**Setting the biaxial strain in the (0001) plane to obtain a target mean nearest-neighbour distance for MgZnSeS (P3m1)**

We want to know the biaxial strain in the (0001) plane for which the mean nearest-neighbour distance of MgZnSeS (P3m1) comes to 2.4346 Å within 0.0007 Å. Calculations with WC, carried out in SIESTA 5.4.2, will tell us. Only -1.5, -1, -0.5 and 0 % are available as settings for the runs, and any answer must be chosen from among them.

The first calculation, at 0 %, yields 2.4438 Å.

Since the value is too high and stretching a crystal usually moves its atoms apart, there is no need to test settings on the other side. The next run, at -1 %, produces 2.4346 Å. The result is within the accepted tolerance, so we can stop.